## Finding the pressure at which CS2 (rutile) reaches a given effective electron mass

The task is to determine the pressure that brings the effective electron mass of CS2 (rutile) to 1.494 mₑ, allowing a deviation of 0.020 mₑ. Each run is an mBJ calculation in VASP 6.6.1. Structural relaxation was carried out separately, with r2SCAN+rVV10, prior to these calculations. Consider only 0.5, 1, 1.5 and 2 GPa, since runs at any other setting are not possible here.

The run at 1 GPa returns 1.361 mₑ. The first value lies below the target. A second run at 0.5 GPa is needed to find the direction, and it yields 1.504 mₑ. The result is within the tolerance of the target value, so no further run is needed. The search took two runs.